## Search over strain along [0001] under uniaxial stress for a set volume per atom of TiPbSb2 (R3m)

The question is which strain along [0001] under uniaxial stress brings the volume per atom of TiPbSb2 (R3m) to 36.44 Å³, within 0.03 Å³. Calculations with PBE in VASP answer it. The available settings are -3.6, -2.4, -1.2 and 0 %. No others can be run.

The first run, at 0 %, gives 36.65 Å³.
The value so far is too high. It is known that stretching a crystal usually gives it more volume. This points to -1.2 %. The run there gave 36.52 Å³.
Fitting a straight line to the last two points puts the target at about -1.9 %. The run at -2.4 %, the nearest option, gives 36.37 Å³.
Settings -2.4 % and -1.2 % are neighbours. Their results enclose 36.44 Å³. Neither is within the tolerance. The nearest result belongs to -2.4 %: 36.37 Å³. A linear estimate gives about -1.8 %.

For reference, each run from the steps above is listed here in sequence.

| strain (%) | volume per atom (Å³) |
|---|---|
| 0 | 36.65 |
| -1.2 | 36.52 |
| -2.4 | 36.37 |